At what share of Zn replaced by Cd does ZnO (zinc blende) reach a longitudinal speed of sound of 5.0 km/s, within 0.1 km/s? Calculations with SevenNet-0 in SevenNet 0.13.0 can answer that, as follows. Only the following settings can be run: 0, 25, 50 and 75 %.

At 75 % the result is 4.7 km/s. The first run used a setting at one end of the range, and its value came out too low. That leaves only the settings on one side, so the next run uses 25 %. It gives 5.3 km/s. Fitting a straight line to the last two runs gives roughly 50 %. Taking the nearest available setting, 50 %, the result is 5.0 km/s. That falls within the tolerance around the target, which ends the search.